We determine the biaxial strain in the (001) plane at which the mean nearest-neighbour distance of Pt2Si (I4/mmm) reaches 2.4672 Å, within 0.0004 Å, using PBEsol calculations in VASP. Calculations are available only at -1, -0.5, 0, +0.5 and +1 %.

At 0 %, the first calculation yields 2.4635 Å. It is known that stretching a crystal usually moves its atoms apart. As the result was too low, the search moved to +1 % and obtained 2.4673 Å. The result meets the target of 2.4672 Å within the tolerance, ending the search after two runs. Exactly 2.4672 Å would follow at about +0.974 %, by interpolation between the runs.